**The minimum direct gap of crystals that contain zinc and a search for a target value**

Here the question is which of 16 crystals that contain zinc has a minimum direct gap of 0.49 eV, within 0.10 eV. To answer it, I calculate the minimum direct gap with PBEsol in Quantum ESPRESSO 7.5, one crystal at a time.

The following list shows the mean atomic mass of all candidates, which is available before the search begins.

\begin{tabular}{lr}
\hline
candidate & mean atomic mass (u) \\
\hline
Zn3CdO4 (R-3m) & 46.57 \\
LaScZnO4 (I4mm) & 44.75 \\
ZnCdSi4O10 (Amm2) & 28.13 \\
Mg3Zn2Se5 (C2/m) & 59.85 \\
MgZnCdO3 (Cm) & 41.68 \\
Mg3Zn3W2N8 (Pm) & 46.80 \\
Zn4SeS3 (Cm) & 54.58 \\
ZnBe3Se2S2 (R3m) & 39.31 \\
ZnCo2S4 (spinel) & 44.50 \\
SrZnO2 (R-3m) & 46.25 \\
Zn6BeHgS8 (P3m1) & 53.65 \\
MgZnO2 (P4/mmm) & 30.42 \\
ZnO (rock salt) & 40.69 \\
ZnCu2SiTe4 (I-42m) & 91.37 \\
MgZnO2 (P-6m2) & 30.42 \\
ZnGeN2 (R-3m) & 41.51 \\
\hline
\end{tabular}

For crystals that contain zinc, earlier results suggest that the minimum direct gap is mostly smaller where the mean atomic mass is higher. I let this guide the search.

First I calculate Zn4SeS3, which gives 1.77 eV. To bring the value down, I go to a crystal with a higher mean atomic mass: Mg3Zn2Se5 (59.85 u). It gives 0.53 eV. That matches the target of 0.49 eV, and I stop after two runs.